A defect formation energy of -0.276 eV, within 0.040 eV, is sought among 9 point defects in crystals that contain antimony. The defect formation energy of each candidate is obtained separately from a rev-vdW-DF2 calculation in Quantum ESPRESSO.

Earlier calculations give the outward shift of the neighbours of each candidate, as listed in the table below.

<table>
<tr><th>candidate</th><th>crystal structure</th><th>defect</th><th>mean outward shift of neighbours (Å)</th></tr>
<tr><td>GeBiSbSe4</td><td>R3m</td><td>Se vacancy (next to 3 Sb), cell of 27 atoms</td><td>-0.09</td></tr>
<tr><td>GaGe2SbTe5</td><td>P3m1</td><td>Te vacancy (next to 6 Ge), cell of 35 atoms</td><td>0.02</td></tr>
<tr><td>GeBi3SbTe7</td><td>P3m1</td><td>Te-on-Bi antisite (site 1 of 3), cell of 36 atoms</td><td>-0.04</td></tr>
<tr><td>GeSb2S4</td><td>R3m</td><td>Sb vacancy (site 2 of 2), cell of 27 atoms</td><td>0.08</td></tr>
<tr><td>ScGe2SbTe5</td><td>P3m1</td><td>Sc vacancy, cell of 35 atoms</td><td>-0.05</td></tr>
<tr><td>GeBiSbTe4</td><td>R3m</td><td>Te-on-Bi antisite, cell of 28 atoms</td><td>0.00</td></tr>
<tr><td>GeBi2Sb2Te7</td><td>P-3m1</td><td>Bi-on-Sb antisite, cell of 36 atoms</td><td>0.05</td></tr>
<tr><td>Ge2SbAsTe5</td><td>P3m1</td><td>Te vacancy (next to 3 Ge and 3 Sb), cell of 35 atoms</td><td>-0.07</td></tr>
<tr><td>GeBiSb3Te7</td><td>P3m1</td><td>Te vacancy (site 1 of 7), cell of 35 atoms</td><td>-0.15</td></tr>
</table>

Earlier results for point defects in crystals that contain antimony show that those with a larger outward shift of the neighbours mostly have a lower defect formation energy, and this guides the choice of candidates.

Starting with the Te vacancy in GeBiSb3Te7, the calculation gives 1.582 eV.

As the result is too high, the search moves to a larger outward shift of the neighbours and takes the Te-on-Bi antisite in GeBi3SbTe7 (-0.04 Å), which comes out at 1.283 eV.

To bring the result down, a crystal with a larger outward shift of the neighbours is needed, and the Bi-on-Sb antisite in GeBi2Sb2Te7, with an outward shift of the neighbours of 0.05 Å, gives -0.255 eV.

The result lies within the allowed deviation from the target, and this crystal ends the search.